We sought the biaxial strain in the (100) plane at which the mean nearest-neighbour distance of BaCl2 (Pnma) reaches 3.1181 Å within 0.0020 Å, using PBEsol calculations in CP2K. Calculations are available only at the following settings: -0.75, 0, +0.75 and +1.5 %.

We began at 0 %, which yields 3.0936 Å. Because stretching a crystal usually moves its atoms apart, a value that is too low indicates on which side the target lies. The next run was therefore made at +0.75 % and yielded 3.1067 Å. Drawing a straight line through the two most recent runs gives an estimate of about +1.40 %. The nearest setting available is +1.5 %, which yields 3.1194 Å. With the target of 3.1181 Å reproduced within the tolerance, the search is complete.